## Finding the strain along [11-20] under uniaxial stress that gives GeSiC2 (P-6m2) a chosen transverse strain

The aim is to find the strain along [11-20] under uniaxial stress at which the transverse strain of GeSiC2 (P-6m2) reaches -0.14 %, within 0.02 %. Calculations with r2SCAN+D3(BJ) in VASP 6.6.1 answer this. Runs could be carried out at -1, -0.5, +0.5 and +1 % and at no other setting.

A first calculation is made at -1 %. It yields 0.20 %. The value obtained so far was too high. It is known that a crystal that is stretched in one direction usually shrinks across it. The next run therefore used +0.5 %, on the side this points to. It gave -0.05 %. A straight line through the last two runs reaches the target at about +1.04 %. The nearest available setting is +1 %, which gives -0.15 %. The result meets the target of -0.14 % within the tolerance. No further run is needed, and the search ends after three runs.